### A target formation energy among crystals that contain gallium

Among 10 crystals that contain gallium, we look for one with a formation energy of -1.294 eV/atom, within 0.050 eV/atom. The formation energy is calculated for one candidate at a time with PBEsol in VASP 6.6.1.

The starting point is the volume per atom of each candidate, which earlier calculations have already supplied:

| candidate | volume per atom (Å³) |
|---|---|
| AlGa3In2Sb3As3 (Cm) | 27.3 |
| AlGa2InP4 (Cm) | 21.4 |
| Ga2InCu3O6 (C2/m) | 11.8 |
| AlGa2InAsP3 (Ima2) | 22.0 |
| Ga2InSbP2 (P3m1) | 24.5 |
| AlGaIn2P4 (R3m) | 22.8 |
| GaPb2BiO6 (P4/mmm) | 13.5 |
| Ta4GaTe4Se4 (F-43m) | 24.5 |
| LiGaS2 (R-3m) | 16.1 |
| GaSbO4 (C2/m) | 12.6 |

Previous results for crystals that contain gallium point to a pattern. Those with a larger volume per atom tend to have a higher formation energy, and this pattern steers the search.

We start with AlGa3In2Sb3As3. Its formation energy is -0.160 eV/atom. The last result lies above the target, which calls for a smaller volume per atom. The candidate GaPb2BiO6, at 13.5 Å³, yields -1.182 eV/atom. Joining the last two results with a straight line points to a volume per atom near 12.0 Å³. The closest remaining candidate is Ga2InCu3O6, at 11.8 Å³, which yields -1.319 eV/atom. This result is within the tolerance, and so this crystal is the answer to the search.